The question addressed is which of 12 crystals of three elements has a band gap of 0.942 eV, within 0.060 eV. The band gap is calculated one candidate at a time with mBJ+SOC in VASP. All calculations were performed on structures previously relaxed with r2SCAN.

For all candidates, the mean atomic mass is known in advance. The values are given in the following table.

```
candidate,structure,mean atomic mass (u)
KSnI3,cubic perovskite,107.70
In2AsP,P-4m2,83.88
Ge2Sb2Te5,Cm,114.09
K2Sn2Se5,C2/c,78.94
Si2GeSn,P-4m2,61.88
SnPbSe2,P4/mmm,120.96
CsSnI3,cubic perovskite,126.46
RbSnI3,cubic perovskite,116.98
Ge2Sb2S5,Cm,61.01
SnPb3Se4,Pm-3m,132.02
Sn3PbSe4,Pm-3m,109.90
BiVO4,I4_1/amd,53.99
```

The selection is guided by a trend seen in earlier results for crystals of three elements: where the mean atomic mass is higher, the band gap is mostly smaller.

A first calculation was made for Ge2Sb2Te5, giving 0.000 eV.

The value is too low. The search moves to a lower mean atomic mass. For In2AsP, with 83.88 u, the result is 0.937 eV.

With this result, the crystal sought is identified, and the search is stopped.